# Tuning the volume per atom of TiNbO4 (Pmn2_1) by biaxial strain in the (100) plane

Task: find the biaxial strain in the (100) plane at which TiNbO4 (Pmn2_1) has a volume per atom of 11.349 Å³ (tolerance 0.030 Å³). Calculations are run with SevenNet-l3i5 in SevenNet 0.13.0. Runs are possible only at the following settings: -2.4, -1.2, 0, +1.2 and +2.4 %.

A first run at 0 % gives 11.483 Å³. Result so far: too high. It is known that stretching a crystal usually gives it more volume. Accordingly, −1.2 % was run next and gave 11.349 Å³. This meets the target of 11.349 Å³ within the tolerance. No further runs were made.